Among 12 crystals that contain antimony, one is sought whose band gap lies within 0.030 eV of 0.222 eV. The band gap is obtained candidate by candidate from PBE+D3(BJ) calculations in SIESTA.

Earlier calculations give the formation energy of every candidate, as set out in the following table.

```
candidate            formation energy (eV/atom)
Bi4Sb2Te9 (C2/m)                        -0.2040
Sb2Se3 (R-3m)                           -0.2954
Al2In3Sb2As3 (R3m)                      -0.1545
Al2SbP (P-4m2)                          -0.2766
Al7SbAs2P4 (Cm)                         -0.4540
BiSbI6 (R3)                             -0.8565
Ga2SbP (P-4m2)                          -0.1888
GaIn3Sb2As2 (Pmm2)                      -0.1156
Bi2Sb4Te7Se2 (C2/m)                     -0.2087
Mg2SbCl (R3m)                           -0.7229
Ga8SbP7 (Cm)                            -0.3206
Ga2SbAs (P-4m2)                         -0.1892
```

Among crystals that contain antimony, a higher formation energy has mostly gone with a smaller band gap in earlier results, and the choice is guided by this. For Al2In3Sb2As3, the first candidate, the band gap comes out at 0.000 eV. With the result below the target, Bi2Sb4Te7Se2 follows, having a formation energy of -0.2087 eV/atom, which is lower. Its result is 0.000 eV. The result falls short of the target. The next candidate is therefore Sb2Se3, whose formation energy is lower at -0.2954 eV/atom, and it yields 0.000 eV. The value lies below the target, so Ga8SbP7, whose formation energy of -0.3206 eV/atom is lower, is calculated next, giving 0.387 eV. The formation energy of the wanted crystal should lie between -0.3206 eV/atom and -0.2954 eV/atom, on the evidence of the results so far and the rule behind the search. No untried candidate is to be found there, so the search stopped after four runs. The nearest result was 0.387 eV, for Ga8SbP7.